## Finding the biaxial strain in the (0001) plane that gives LiAlO2 (R-3m) a target volume per atom

The task is to find the biaxial strain in the (0001) plane at which the volume per atom of LiAlO2 (R-3m) reaches 8.693 Å³, within 0.020 Å³. Each run is a PBE calculation in SIESTA 5.4.2. Calculations can be performed at -1, 0, +1 and +2 % only.

At 0 %, the first run yields 8.387 Å³. The current value is too low. Since stretching a crystal usually gives it more volume, the next run uses +1 %, which gives 8.543 Å³. From the last two runs, a linear estimate places the target at about +2.0 %. At +2 %, the nearest setting available, the result is 8.700 Å³. That lies within the tolerance, which ends the search.

For reference, the runs described above appear below in the order of execution.

| strain (%) | volume per atom (Å³) |
|---|---|
| 0 | 8.387 |
| 1 | 8.543 |
| 2 | 8.700 |